Finding the pressure that gives Sr4CdHgGe2 (R-3m) a chosen volume per atom

We want the pressure at which Sr4CdHgGe2 (R-3m) has a volume per atom of 28.32 Å³, give or take 0.10 Å³, and find it with PBEsol in CP2K. The runs are restricted to 0, 1, 2 and 4 GPa. No other settings can be used.

We start at 0 GPa, which gives 29.79 Å³.

The current value is too high. It is known that pressure lowers the volume per atom, so 1 GPa is the sensible next step. The run at 1 GPa gives 29.00 Å³.

On a straight line through the two most recent points, the target would be met at about 1.9 GPa. The closest available setting, 2 GPa, gives 28.27 Å³.

This meets the target of 28.32 Å³ within the tolerance, so no further runs are needed.

All of the runs above are collected in the following table, in the order in which they were made.

```
pressure (GPa)  volume per atom (Å³)
0                              29.79
1                              29.00
2                              28.27
```